Which of the films that contain aluminium reaches the wanted ionisation energy?

We search 13 films that contain aluminium for one with an ionisation energy of 5.919 eV, within 0.100 eV, and calculate each candidate in turn with PBEsol in VASP. The crystal structures used here are relaxed beforehand with PBE.

Earlier calculations give the band gap for every candidate, as the following table shows.

| candidate | crystal structure | film | band gap (eV) |
|---|---|---|---|
| AlHO2(110) | Pnma | 6.9 Å | 3.11 |
| ScAlN2(110) | P4/mmm | 6.5 Å | 1.20 |
| HfAl2PbO6(11-20) | P-3m1 | 7.0 Å | 1.75 |
| YAl6In2N9(11-20) | – | 10 Å, Y at the surface | 1.44 |
| ScAlO3(001) | C2/m | 11.5 Å | 3.33 |
| Al2InN3(11-20) | – | 10 Å, In at the surface | 1.10 |
| AlPO4(001) | P2_1 | 9.0 Å | 3.68 |
| NaAlO2(010) | Pna2_1 | 10.6 Å | 2.96 |
| AlN(110) | zinc blende | 9.3 Å | 2.52 |
| Al4C3(11-20) | R-3m | 8.4 Å | 0.95 |
| InAlSb2(11-20) | P3m1 | 6.8 Å | 0.51 |
| Al3B2P5(100) | Imm2 | 3.6 Å | 1.40 |
| AlAgSe2(110) | I-42d | 6.4 Å | 1.48 |

Earlier results for films that contain aluminium show that those with a larger band gap mostly have a higher ionisation energy. We use this to guide the choice.

First comes InAlSb2(11-20), with a result of 4.994 eV. Since the value is too low, we try Al3B2P5(100), which has a larger band gap (1.40 eV). It gives 5.657 eV. From the last two points, a straight line gave about 1.75 eV for the band gap at the target. HfAl2PbO6(11-20), with 1.75 eV, was nearest among those left and gave 4.734 eV. Contrary to the rule of thumb, the value for HfAl2PbO6(11-20) lies further off, so the band gap is not the whole story. Since the value is too low, we try NaAlO2(010), which has a larger band gap (2.96 eV). It gives 5.690 eV. A straight line through the last two results puts the target at a band gap of about 3.25 eV. Of the crystals left, ScAlO3(001) comes nearest, with 3.33 eV. It gives 6.515 eV. Fitting a straight line to the last two results gives about 3.06 eV for the band gap. The closest candidate left is AlHO2(110) (3.11 eV), which yields 5.974 eV. This crystal meets the target of 5.919 eV, so the search ends after six runs.